# Finding the biaxial strain in the (001) plane that gives KNbO3 (cubic perovskite) a target mean nearest-neighbour distance

For KNbO3 (cubic perovskite), find the biaxial strain in the (001) plane that gives a mean nearest-neighbour distance of 2.142 Å, within 0.002 Å. Method PBEsol, program Quantum ESPRESSO 7.5. Choice of setting is restricted to -2, -1, 0, +1 and +2 %.

Start at 0 %, giving 2.158 Å. The result so far is too high, and stretching a crystal usually moves its atoms apart. -2 % is therefore next and gives 2.126 Å. A straight line through the last two results points to about -1.0 %. -1 % is the nearest setting and gives 2.142 Å. This is within tolerance, and the search ends after three runs.